Among 12 crystals of space group R3m, a crystal with a density of 5.8 g/cm³ within 0.2 g/cm³ is sought. The density is obtained for one candidate after another from PBE calculations in VASP. The mean atomic mass of each candidate is already known and is listed below.

```
candidate	mean atomic mass (u)
HgSiBiAs	128.14
InBSb2	92.29
MgGeN2	31.24
Al4InAs2P3	46.55
TiTaVC2	60.76
Zn4SnS5	54.05
AgPtRu3	121.23
Zn5TeSeS3	62.97
In4AsP2N	76.27
In2SbP	95.59
Co2PBr	57.19
In2Cu	97.73
```

Within crystals of space group R3m, earlier results show a higher density for most of those with a higher mean atomic mass. This serves as a guide in choosing among the candidates.

Starting with Zn4SnS5, the calculation yields a density of 4.2 g/cm³.

The result lies below the target, so In4AsP2N is taken next because of its higher mean atomic mass of 76.27 u. It gives 5.2 g/cm³.

A straight line through the last two results puts the target at a mean atomic mass of about 89.60 u. Of the remaining candidates, InBSb2 comes nearest (92.29 u), and it gives 5.7 g/cm³.

The crystal sought has thus been found after three runs.